**Selecting from crystals that contain sodium by formation energy**

This search identifies, among 16 crystals that contain sodium, a crystal whose formation energy equals -0.93 eV/atom within 0.09 eV/atom, calculating one candidate at a time (MACE-MPA-0, MACE).

Each candidate's volume per atom, taken from earlier calculations, is listed in the table.

```json
[
  {"candidate": "NaLiCO3", "structure": "C2/m", "volume per atom (Å³)": 11.6},
  {"candidate": "NaLiCu2S2", "structure": "Immm", "volume per atom (Å³)": 23.2},
  {"candidate": "NaNbO2", "structure": "P6_3/mmc", "volume per atom (Å³)": 11.3},
  {"candidate": "NaInSO", "structure": "Pmm2", "volume per atom (Å³)": 21.3},
  {"candidate": "Na2TiO3", "structure": "C2/c", "volume per atom (Å³)": 11.4},
  {"candidate": "NaSr2BrO6", "structure": "Fm-3m", "volume per atom (Å³)": 12.8},
  {"candidate": "NaLiTa2Se6", "structure": "Cmmm", "volume per atom (Å³)": 24.0},
  {"candidate": "RbNaO2", "structure": "Pmmn", "volume per atom (Å³)": 18.4},
  {"candidate": "KNa2CuO2", "structure": "I4mm", "volume per atom (Å³)": 17.6},
  {"candidate": "KNaLi6Pb2O8", "structure": "P1", "volume per atom (Å³)": 12.6},
  {"candidate": "NaLiSc2Hf4O12", "structure": "Pm", "volume per atom (Å³)": 11.9},
  {"candidate": "Ba2Na3LaO6", "structure": "P4/mmm", "volume per atom (Å³)": 18.1},
  {"candidate": "NaLiTa2O6", "structure": "Amm2", "volume per atom (Å³)": 12.7},
  {"candidate": "Na2TaAsO6", "structure": "R-3", "volume per atom (Å³)": 11.1},
  {"candidate": "NaCdAgSiS4", "structure": "I-4", "volume per atom (Å³)": 24.0},
  {"candidate": "CsNa2BO3", "structure": "Pmmn", "volume per atom (Å³)": 15.2}
]
```

Earlier results for crystals that contain sodium show that a larger volume per atom mostly goes with a higher formation energy, which guides the choice.

1. NaLiTa2Se6 is tried first, with a formation energy of -0.66 eV/atom.
2. To lower the result, the next candidate has a smaller volume per atom: NaLiCu2S2 at 23.2 Å³, yielding -0.66 eV/atom.
3. The result exceeds the target. Next is NaInSO, with a smaller volume per atom of 21.3 Å³, which yields -1.17 eV/atom.

The search ends without a match. The results so far and the guiding rule place the wanted volume per atom between 21.3 Å³ and 23.2 Å³, but no untried candidate falls in this interval. The closest result is that of NaInSO, at -1.17 eV/atom.